Which shear strain ε_xy yields a band gap of 1.67 eV (within 0.01 eV) for BeTe (zinc blende)? We answer with PBEsol calculations in the unnamed plane-wave code. Only 0, +0.29, +0.57, +0.86, +1.14, +1.43, +1.71 and +2 % are available as settings for the runs.

The search begins at 0 %, which gives 1.84 eV. We start at the end of the available settings, and the value comes out too high. The remaining settings all lie on one side, so we take +0.86 % next and find 1.74 eV. A linear estimate puts the target at about +1.46 %. The closest available setting is +1.43 %, which yields 1.67 eV. The run at +1.43 % gives 1.67 eV and meets the target.